The volume per atom of In2TeS (Fmmm) is to be brought to 30.191 Å³, with a tolerance of 0.030 Å³, by varying the strain along [001] under uniaxial stress. All values are obtained from r2SCAN calculations in VASP 6.6.1. Only a limited set of settings is available for the calculations, namely -1.6, -0.8, 0, +0.8 and +1.6 %.

The first run, at +1.6 %, gives 30.457 Å³. The next setting is fixed by the observation that stretching a crystal usually gives it more volume. As the present value is too high, the run is made at +0.8 %. It gives 30.320 Å³. A straight-line estimate from the last two runs gives approximately +0.05 %. The nearest possible setting, 0 %, is taken, and a value of 30.182 Å³ results. The required value, 30.191 Å³, is reproduced within the tolerance, and the search is concluded.